The question is which biaxial strain in the (010) plane brings the minimum direct gap of YScAl2N4 (P2/m) to 0.37 eV, within 0.03 eV. Calculations with PBEsol in VASP answer it. Runs are possible only at -4.5, -3, -1.5 and 0 %.

First setting: -3 %. Result: 0.45 eV. The result lies above the target. With one point, the trend is unknown. The next run, at -4.5 %, gives 0.32 eV. No setting meets the target. The neighbouring settings -4.5 % and -3 % bracket 0.37 eV. Neither result is within the tolerance. The closer one is -4.5 %, at 0.32 eV. A straight line between the two reaches 0.37 eV at about -3.9 %.